Problem: find the biaxial strain in the (0001) plane at which the minimum direct gap of Hf3Ge3N8 (P-6) reaches 1.494 eV within 0.002 eV. The minimum direct gap is calculated with PBE in VASP 6.6.1. The set of permitted settings is restricted to -3, -2, -1 and 0 %.

Run 1: at 0 %, result 1.499 eV. An extreme setting was used first and gave a value above the target. The search is thus confined to the settings on the opposite side, of which −2 % is taken next. It yields 1.454 eV. Bracket: −2 % to 0 %. Next run at −1 %: 1.495 eV. The tolerance is met, and no further runs are needed. The search took three runs.